Finding the biaxial strain in the (001) plane that gives Zn4TeS3 (Cm) a wanted minimum direct gap

At which biaxial strain in the (001) plane does the minimum direct gap of Zn4TeS3 (Cm) reach 1.278 eV, within 0.010 eV? To answer this, calculations with r2SCAN in VASP 6.6.1 are run at several settings. The settings available for the runs are limited to -3, -2, -1 and 0 %.

The search opens with a run at 0 %, and the result is 1.389 eV. With the first setting at the end of the range giving a value that is too high, there is only one direction left in which to look. The search therefore continues with -2 %, which yields 1.305 eV. A linear estimate from the last two runs places the target at roughly -2.6 %, so the next run is at the nearest available setting, -3 %. It gives 1.242 eV. No available setting reaches the target. The two neighbouring settings -3 % and -2 % bracket 1.278 eV, yet both results miss it by more than the tolerance. Of these, -2 % comes closest with 1.305 eV, and a linear interpolation places the target at about -2.4 %.